Which of the films that contain selenium has the surface energy I am after

I want to find which of 9 films that contain selenium has a surface energy of 0.95 J/m², within 0.02 J/m². I calculate the surface energy for one candidate at a time with Stillinger-Weber in LAMMPS 22 Jul 2025.

Earlier calculations give the following mean nearest-neighbour distances for the candidates:

| candidate | crystal structure | film | mean nearest-neighbour distance (Å) |
|---|---|---|---|
| ZnSe(110) | zinc blende | 12.0 Å | 2.4546 |
| Zn4SeS3(010) | Cm | 9.8 Å | 2.3631 |
| ZnCdSe2(010) | Pmc2_1 | 21.6 Å | 2.4987 |
| Zn5Te4Se(010) | Cm | 8.5 Å | 2.5685 |
| ZnCd2TeSe2(11-20) | P3m1 | 8.8 Å | 2.5704 |
| Cd2TeSe(100) | Pmn2_1 | 8.9 Å | 2.6677 |
| Zn5SeS4(11-20) | R3m | 7.8 Å | 2.3533 |
| Zn2CdHg3Se3S3(10-10) | P31m | 6.2 Å | 2.4549 |
| Cd3SeS2(010) | Imm2 | 6.3 Å | 2.5416 |

For films that contain selenium, earlier results suggest that when the mean nearest-neighbour distance is larger, the surface energy is mostly lower. That guides my next pick. Starting with ZnCdSe2(010), I get a surface energy of 0.72 J/m². To bring the value up I chose Zn4SeS3(010), whose mean nearest-neighbour distance of 2.3631 Å is smaller. Its result is 1.10 J/m². The result is above the target, so I picked ZnSe(110), with a larger mean nearest-neighbour distance of 2.4546 Å. Result: 0.95 J/m². Close enough to 0.95 J/m². This is the one.